Locating the biaxial strain in the plane normal to [001] that yields a desired shortest interatomic distance for W (bcc)

We determine the biaxial strain in the plane normal to [001] at which W (bcc) attains a shortest interatomic distance of 2.739 Å to within 0.002 Å, using r2SCAN in the unnamed code. No setting other than -3, -2.5, -2, -1.5, -1, -0.5 and 0 % can be sampled.

The first run, at 0 %, gives 2.744 Å.
The value obtained so far is too high. It is known that stretching a crystal usually moves its atoms apart, so the search moves to −1 % and obtains 2.733 Å.
From a straight line through the last two runs, the target lies near −0.45 %. Running at the nearest setting, −0.5 %, yields 2.739 Å.
This lies within the tolerance, and the search ends after three runs.